Using PBE in VASP, I search for the pressure that gives Sr3SiSe (P3m1) a mean nearest-neighbour distance of 3.088 Å, with a tolerance of 0.006 Å. In this workflow I am limited to the settings 0, 1, 2 and 4 GPa.

My first run is at 0 GPa and gives 3.122 Å. The value so far is too high. Since pressure usually brings the atoms closer together, I moved to 2 GPa, which gave 3.099 Å. The last step went the right way but not far enough, so I run further on at 4 GPa. It gives 3.071 Å. This search found no setting within the tolerance. The target, 3.088 Å, lies between the results of the neighbours 2 GPa and 4 GPa. I keep 2 GPa as the closest, with 3.099 Å, and a linear estimate between the two gives about 2.8 GPa.